# Which of the crystals of space group C2/m that contain carbon has the wanted volume per atom

Question: which of 9 crystals of space group C2/m that contain carbon has a volume per atom of 11.7 Å³, within 0.2 Å³? We calculate the volume per atom one candidate at a time, using LDA in GPAW 26.7.0.

For all candidates, the mean atomic mass is known in advance:

| candidate | mean atomic mass (u) |
|---|---|
| Si5C | 25 |
| Ca2MgC3N6 | 19 |
| HfNb2MoC4 | 64 |
| CaC2 | 21 |
| Nb6C5 | 56 |
| W6C5 | 106 |
| CaMg2C3N6 | 17 |
| Ta3WC4 | 97 |
| BaCO3 | 39 |

The choice is guided by earlier results for crystals of space group C2/m that contain carbon. They show that a higher mean atomic mass mostly comes with a smaller volume per atom.

Candidate 1 is Si5C. It gives 16.0 Å³. This is too high. So we pick a crystal with a higher mean atomic mass: Ta3WC4, at 97 u. It gives 10.5 Å³. This is too low. So we pick a crystal with a lower mean atomic mass: HfNb2MoC4, at 64 u. It gives 10.8 Å³. The value falls short. Nb6C5 has a lower mean atomic mass, namely 56 u. We calculate it and get 11.7 Å³. Result: Nb6C5 gives 11.7 Å³, which meets the target.